Pressure required for a target density in ZnSiN2 (R-3m)

A target density of 5.94 g/cm³, with a tolerance of 0.01 g/cm³, is set for ZnSiN2 (R-3m). The required pressure is located by calculations with PBEsol in VASP. Only the settings 0, 2, 4, 6 and 8 GPa are available for runs.

The search is started at 0 GPa, where 5.89 g/cm³ is obtained. Because pressure raises the density, and the value so far is too low, the search was moved to 2 GPa. A value of 5.94 g/cm³ was found. This lies within the tolerance of the target, and the search is stopped here.